Selection from crystals of four elements for a given effective electron mass

Looking among 15 crystals of four elements for an effective electron mass of 1.2 mₑ within 0.1 mₑ. Effective electron mass is calculated for one candidate at a time, with LAK in VASP. From earlier calculations, the candidates have the following band gaps.

| candidate | structure | band gap (eV) |
|---|---|---|
| SiGeSn2O8 | C2/m | 2.4 |
| HfSi2GeO8 | Immm | 3.3 |
| HfTiPb2O6 | R3m | 3.1 |
| KScTi2O6 | Amm2 | 2.8 |
| BaTaSbO6 | F-43m | 3.4 |
| AlGa2InSb4 | Pmm2 | 0.3 |
| KTeCN | Pbcm | 3.2 |
| Li5PS4Cl2 | Amm2 | 3.4 |
| Cs2TaNbO6 | Fm-3m | 2.0 |
| LaYAl2O6 | R32 | 5.2 |
| Be3CdSeS3 | Amm2 | 2.4 |
| BaZrAl2O6 | P4/mmm | 2.1 |
| Al2GaB3N6 | P31m | 4.9 |
| BaZnPF | P4/nmm | 1.1 |
| Hf2SiGeO8 | C2/m | 2.4 |

Earlier results for crystals of four elements show that those with a larger band gap mostly have a larger effective electron mass. This guides the choice. First candidate: SiGeSn2O8, effective electron mass 0.3 mₑ. That is too low, so the next candidate has a larger band gap: Al2GaB3N6, with 4.9 eV. It gives 0.6 mₑ. The result is too low, so LaYAl2O6 follows, its band gap larger at 5.2 eV. Result 1.2 mₑ. This is the crystal sought, found after three runs.